The question is at which biaxial strain in the (001) plane the density of Si (diamond) reaches 2.22 g/cm³, within 0.01 g/cm³. This is answered by calculations with RPBE in VASP. Runs can only be performed at the following settings: -1, 0, +1 and +2 %.

Starting at -1 %, the result is 2.28 g/cm³. The value so far is too high. Since stretching a crystal usually lowers its density, the next run uses +1 %, which gives 2.22 g/cm³. This falls within the tolerance, so the search is complete after two runs.